The question for this part of the work was at what pressure the density of GePb3C2 (P3m1) comes to 9.017 g/cm³, within 0.020 g/cm³. We answered it with MACE-MPA-0 calculations in MACE 0.3.16. Only the settings 0, 1, 2 and 3 GPa were available for runs, and no values between them have been computed.

The first run, at 0 GPa, gave 8.729 g/cm³. The value obtained so far was too low, and since pressure raises the density, the search moved to 1 GPa, which gave 8.884 g/cm³. A linear estimate from the latest two points places the target at roughly 1.9 GPa, and the run at the nearest setting, 2 GPa, returned 9.029 g/cm³. This lies within the tolerance, so the search ended here after three runs.